### Finding the pressure that gives TaGa3 (I4/mmm) a chosen volume per atom

At which pressure does the volume per atom of TaGa3 (I4/mmm) reach 15.0 Å³, to within 0.1 Å³? Calculations with PET-OMat-S in UPET answer the question. The available runs cover 0, 3, 6 and 9 GPa and nothing in between.

At 0 GPa, the first calculation yields 16.0 Å³. It is known that pressure lowers the volume per atom. With the current value too high, the search moves to 3 GPa and obtains 15.7 Å³. A straight line through the last two runs reaches the target at about 10.0 GPa. The nearest available setting is 9 GPa, which gives 15.1 Å³. This lies close enough to the target to end the search.